# Finding the pressure at which CaCO3 (R-3c) has the desired volume per atom

The question is at which pressure the volume per atom of CaCO3 (R-3c) reaches 11.52 Å³, within 0.10 Å³. I answered it with r2SCAN+rVV10 calculations in VASP. The set of possible settings is fixed: 0, 5, 10 and 20 GPa.

A first calculation at 10 GPa returns 11.02 Å³.

So far the value is too low. The next setting follows from the fact that pressure lowers the volume per atom, which points to 5 GPa. Its result is 11.54 Å³.

The value is acceptably close to 11.52 Å³, so no further runs are needed.

An interpolation between the runs puts the exact value of 11.52 Å³ at roughly 5.19 GPa.